This search runs through 13 crystals that contain cobalt, one calculation at a time, until one has a density of states near the Fermi level of 0.701 states/eV per atom, within 0.030 states/eV per atom. All calculations use PBEsol in Quantum ESPRESSO.

We already know the mean atomic mass of all candidates. The table lists it.

| candidate | structure | mean atomic mass (u) |
|---|---|---|
| Cs2CoS2 | Ibam | 78 |
| TiTaCo2Ru2 | Imm2 | 91 |
| Fe4Co4CO | Pmmm | 49 |
| Co7W | Fm-3m | 75 |
| Co4PdPt5 | P4/m | 132 |
| ZrV2Co2 | I4/mmm | 62 |
| Co2Ni2Si3Ge | Pm | 49 |
| La2VCoSe6 | P4/mmm | 86 |
| ZrCoN2 | R-3m | 45 |
| MnFeCoSn | F-43m | 72 |
| CoNiB2 | C2/m | 35 |
| Mn2FeCo | Immm | 56 |
| FeCo2Pd5 | Pm | 88 |

Earlier results for crystals that contain cobalt show that those with a higher mean atomic mass mostly have a higher density of states near the Fermi level as well. This trend guides the choice among the candidates.

The first candidate is ZrV2Co2, whose density of states near the Fermi level comes out at 0.810 states/eV per atom. This is too high, so the next candidate should have a lower mean atomic mass: Mn2FeCo, with 56 u. It gives 1.337 states/eV per atom. Against expectation, the result for Mn2FeCo is further from the target than before. The mean atomic mass is only part of the story, and the search proceeds. To bring the value down toward the target, we take ZrCoN2, with a lower mean atomic mass of 45 u. Its result is 0.638 states/eV per atom. The last result lies below the target, which calls for a higher mean atomic mass. The candidate Fe4Co4CO, at 49 u, yields 0.682 states/eV per atom. The target of 0.701 states/eV per atom has now been reached closely enough, and this crystal ends the search after four runs.